# Which of the films with (110) faces has the wanted ionisation energy?

Which of 13 films with (110) faces has an ionisation energy of 5.97 eV, within 0.20 eV? The ionisation energy is calculated with HSE06 in VASP, one candidate at a time. Before these calculations, the structures had been relaxed with another method, r2SCAN. Earlier calculations give the band gap of each candidate, listed in the table below.

| candidate | crystal structure | film | band gap (eV) |
|---|---|---|---|
| Rb2NaCoF6(110) | Fm-3m | 6.1 Å | 4.0 |
| NaH(110) | rock salt | 8.5 Å | 3.6 |
| Hf2InPt2Sb(110) | I-42d | 4.5 Å | 0.3 |
| Ga2GeS(110) | I-42d | 15.8 Å | 1.6 |
| CdGeAs2(110) | I-42d | 4.3 Å | 1.6 |
| GaCuSe2(110) | I-42d | 7.9 Å | 2.2 |
| HgS(110) | zinc blende | 12.5 Å | 1.2 |
| CuI(110) | zinc blende | 8.4 Å | 3.0 |
| ScAlN2(110) | P4/mmm | 10.7 Å | 2.5 |
| InSb(110) | zinc blende | 9.4 Å | 1.4 |
| YScInN3(110) | I4mm | 9.4 Å | 1.8 |
| V2Zn2O7(110) | C2/m | 5.0 Å | 4.0 |
| TiO2(110) | rutile | 6.5 Å | 3.9 |

To pick the next candidate, we use a trend seen in earlier results for films with (110) faces: a larger band gap mostly comes with a higher ionisation energy.

The first candidate is TiO2(110), with an ionisation energy of 8.50 eV.

Too high. A smaller band gap is needed, so GaCuSe2(110) (2.2 eV) is next, giving 5.85 eV.

The search among the candidates therefore ends with this crystal, whose result lies within the tolerance.